We sought, among 11 crystals of space group Pmm2, a crystal with a transverse speed of sound of 2.76 km/s, within 0.10 km/s. The transverse speed of sound was calculated for one candidate at a time with PET-OMat-S in UPET.

For reference, the values of volume per atom obtained in earlier calculations are summarised below for all candidates.

```
candidate   volume per atom (Å³)
LaYRh2As2                  21.32
Sc2HfNbAg4                 19.32
Cu3TeSe                    18.33
Ga5BSb5As                  26.83
AlCu4Ag3                   14.44
FeCuAuPt                   14.49
TiMoSi2                    14.61
ScCuTeS                    22.18
TaWMo2P4                   14.90
NbVCN                      10.18
Ta2NbVN4                   10.46
```

Previous results for crystals of space group Pmm2 show a general tendency for the transverse speed of sound to be lower when the volume per atom is larger, and candidates were chosen with this in mind. The first candidate is Ta2NbVN4, for which the transverse speed of sound comes out at 4.44 km/s. As the result exceeds the target, we turned to Cu3TeSe, whose volume per atom is larger (18.33 Å³). The calculated value is 1.71 km/s. A straight line through the last two results puts the target at a volume per atom of about 15.30 Å³. Of the remaining candidates, TaWMo2P4 comes closest (14.90 Å³), and it gives 3.77 km/s. The search ended without success. Judging from the values already computed and from the rule by which candidates were chosen, a suitable crystal would have its volume per atom in the range 14.90 Å³ to 18.33 Å³. No remaining candidate meets this condition. Of those calculated, TaWMo2P4 came closest, at 3.77 km/s.